One candidate at a time, PBE0@PBE runs in GPAW 26.7.0 look for a crystal among 9 films that contain magnesium with an ionisation energy of 6.76 eV, within 0.06 eV. Before these calculations, the crystal structures had been relaxed with PBEsol. Earlier calculations give the band gap of each candidate:

| candidate | crystal structure | film | band gap (eV) |
|---|---|---|---|
| MgSiN2(100) | Pna2_1 | 7.9 Å | 4.20 |
| MgZnO2(11-20) | R-3m | 6.0 Å | 3.51 |
| Mg2CdO3(110) | I4/mmm | 8.9 Å | 3.61 |
| Mg2SnO4(010) | Pbam | 9.8 Å | 5.45 |
| MgS(10-10) | P6_3mc | 3.5 Å | 5.28 |
| MgCdS2(11-20) | P3m1 | 4.1 Å | 4.64 |
| MgGeN2(010) | Pna2_1 | 13.3 Å | 4.23 |
| Mg2ZnO3(001) | I4/mmm | 19.0 Å | 4.78 |
| MgZn2Te2Se(100) | Imm2 | 4.3 Å | 4.02 |

For films that contain magnesium, earlier results suggest that the ionisation energy is mostly higher where the band gap is larger, so the choice follows the band gap.

The first candidate, MgCdS2(11-20), gives 7.55 eV.

To come down, the next choice is MgZn2Te2Se(100), whose band gap of 4.02 eV is smaller. It gives 6.52 eV.

A straight line through the two latest results reaches the target at a band gap of about 4.16 eV. Next is MgSiN2(100), the closest left at 4.20 eV, giving 6.11 eV.

Against the rule of thumb, MgSiN2(100) lands further from the target. The band gap alone does not decide the result, and the search continues. To go up, the next choice is MgGeN2(010), whose band gap of 4.23 eV is larger. It gives 6.78 eV.

That matches the target of 6.76 eV, so this is the crystal sought, found after four runs.